This search goes through 11 crystals that contain vanadium until one reaches a density of 8.6 g/cm³ within 0.2 g/cm³. Calculations use r2SCAN in GPAW, one candidate at a time.

The mean atomic mass of each candidate is already known:

| candidate | structure | mean atomic mass (u) |
|---|---|---|
| Nb3VO8 | Cmmm | 38.14 |
| V2AlC | P6_3/mmc | 35.22 |
| VN | WC type | 32.47 |
| VCo3 | Cu3Au type | 56.94 |
| Ti3V2Si3 | P6_3/mcm | 41.22 |
| HfTa2NbV2C4 | Pc | 78.32 |
| TiTaVC3 | Imm2 | 52.63 |
| TaVGe4 | Pmc2_1 | 87.07 |
| VS | Pnma | 41.50 |
| V2ZnO6 | C2/m | 29.25 |
| TiVF6 | Fm-3m | 26.60 |

In earlier results for crystals that contain vanadium, the density is mostly higher where the mean atomic mass is higher. The search relies on this within these crystals.

The search begins with V2ZnO6, whose density is 4.3 g/cm³. Below the target, so the search turns to a higher mean atomic mass. VCo3, at 56.94 u, yields 8.9 g/cm³. A linear estimate from the last two results points to a mean atomic mass near 55.13 u. The closest remaining candidate is TiTaVC3, at 52.63 u, with a result of 8.6 g/cm³. The search therefore ends here, with this crystal as the one sought.